For KBr (CsCl type), the question is what pressure gives a maximum zone-centre phonon frequency without LO shift of 137 cm⁻¹, within 4 cm⁻¹. Runs at different settings were calculated in VASP 6.6.1 with PBEsol. Calculations can only be carried out at the following settings: 0, 2, 4 and 8 GPa.

Starting at 0 GPa, the calculated value is 90 cm⁻¹. Since the first result was too low and it came from the setting at the very end of the range, the search had to move in the only direction left. This led to 4 GPa, which gave 135 cm⁻¹. This is within the tolerance of the target, so the search ends here.